This entry records a search for the biaxial strain in the (001) plane that brings the mean nearest-neighbour distance of HfTiO4 (P2_1) to 1.9923 Å, with a tolerance of 0.0010 Å. Each run uses PBEsol in Quantum ESPRESSO 7.5. Results can only be obtained for -1.6, -0.8, 0, +0.8 and +1.6 %.

Starting at +1.6 %, the result is 1.9947 Å. At this stage the result is too high. It is known that stretching a crystal usually moves its atoms apart, so the search moved to +0.8 %, which gave 1.9894 Å. No available setting reaches 1.9923 Å within the tolerance. The adjacent settings +0.8 % and +1.6 % give results on either side of it. Setting +1.6 % is the closer, with 1.9947 Å, and a linear estimate between the two gives about +1.24 %.